## On the share of Mo replaced by W required for a prescribed transverse speed of sound of Mo (bcc)

We determine the share of Mo replaced by W at which the transverse speed of sound of Mo (bcc) reaches 2.857 km/s to within 0.030 km/s, using SG4 calculations performed with VASP. In the present work, only the settings 0, 25, 50, 75 and 100 % were accessible to calculation.

The first run, at 50 %, gives 3.115 km/s. The value lies above the target. To establish the direction of change, a second run at 0 % is made, giving 3.485 km/s. A linear estimate based on the last two runs places the target near 85 %. The closest available setting is 75 %, which yields 2.974 km/s. A straight line through the last two runs reaches the target at approximately 92 %. The nearest available setting, 100 %, gives 2.865 km/s. This value lies within the tolerance, and the search therefore ends after four runs.